# Screening of crystals that contain tin by Young's modulus

Which of 13 crystals that contain tin has a Young's modulus of 55 GPa, within 7 GPa? The Young's modulus is calculated with PET-OMat-S in UPET, one candidate at a time.

Earlier calculations give the mean nearest-neighbour distance of all candidates. They are collected in the following table.

| candidate | structure | mean nearest-neighbour distance (Å) |
|---|---|---|
| TiCo6Si3Sn3 | P3m1 | 2.47 |
| CaY2SnS6 | P-6m2 | 2.61 |
| Ca2SnPI3 | P4/mmm | 3.09 |
| Mg2SiSnN4 | I-4 | 1.90 |
| Ti2SnPbO6 | Fm-3m | 2.14 |
| Co3PtSi2Sn2 | Pm | 2.36 |
| Ni3AuSn4 | Pmma | 2.61 |
| Co3Au3Sn2 | P-6m2 | 2.74 |
| Si3Ge5Sn3C | P3m1 | 2.40 |
| ScZnAlSnN4 | Pm | 2.00 |
| Fe6GeSnC2 | P4/mmm | 2.04 |
| Si7Ge4Sn3 | Cm | 2.45 |
| Si11Sn | P-4m2 | 2.39 |

In earlier results for crystals that contain tin, the Young's modulus is mostly lower where the mean nearest-neighbour distance is larger. This was taken as a guide for the search among crystals that contain tin.

Mg2SiSnN4 is calculated first: 192 GPa.

This is too high, so a crystal with a larger mean nearest-neighbour distance is taken next: TiCo6Si3Sn3, with 2.47 Å. It gives 194 GPa.

The result for TiCo6Si3Sn3 moved away from the target, against the rule of thumb. The mean nearest-neighbour distance is therefore not all that counts. The search is continued. Since the result is too high, Ca2SnPI3 follows, its mean nearest-neighbour distance being larger at 3.09 Å. It gives 43 GPa.

The value falls short of the target. A smaller mean nearest-neighbour distance is chosen, that of Co3Au3Sn2 (2.74 Å), giving 54 GPa.

This result meets the target of 55 GPa, so the crystal sought has been found, after four runs.